Among 17 crystals of space group P4/mmm, one with a volume per atom of 30.8 Å³ is sought. The tolerance is 0.8 Å³. Calculations run one by one with VASP 6.6.1 and PBEsol.

Already known for all candidates is the mean atomic mass. It appears in the table.

| candidate | mean atomic mass (u) |
|---|---|
| HfCrC2 | 63.63 |
| Sr2TiSnO6 | 43.78 |
| Ba2CeMoO6 | 60.67 |
| VPbNO2 | 60.83 |
| Sr2InSbO6 | 50.78 |
| HgPbTe2 | 165.75 |
| KRuSn2O6 | 47.36 |
| BaAl2SnO6 | 40.60 |
| Zr2PN | 56.86 |
| Li4PbSe2I2 | 71.86 |
| AuRh | 149.94 |
| Ba2NbSnSe6 | 96.01 |
| GaInAs2 | 83.60 |
| ZrSnPb2O6 | 72.03 |
| La2Ti2SO5 | 48.56 |
| SrZr3O6 | 45.73 |
| Cs4TiSnCl12 | 62.42 |

Among crystals of space group P4/mmm, a higher mean atomic mass mostly goes with a larger volume per atom. This rule comes from earlier results. It is used to pick the next candidate.

The calculation for Sr2TiSnO6 comes first. Its volume per atom is 12.6 Å³. A result that is too low calls for a higher mean atomic mass. The candidate AuRh has 149.94 u. It yields 15.2 Å³. The target is higher. Hence HgPbTe2 is tried, whose mean atomic mass is higher at 165.75 u. Its value is 30.3 Å³. This crystal meets the target of 30.8 Å³. The search ends here.